Finding the strain along [0001] under uniaxial stress that gives Au5Sn (R32) the wanted volume per atom

This search concerns Au5Sn (R32). We want the strain along [0001] under uniaxial stress at which its volume per atom is 17.996 Å³, within 0.006 Å³. All runs use r2SCAN+D3(BJ)-ATM+SOC in the unnamed code. Pick the setting from this list: -0.75, 0, +0.75 and +1.5 %. Other values cannot be run.

At 0 %, the first run gives 18.032 Å³. With −0.75 % we get 17.998 Å³. We chose this setting because the last value was too high and stretching a crystal usually gives it more volume. That meets the target of 17.996 Å³. No more runs are needed.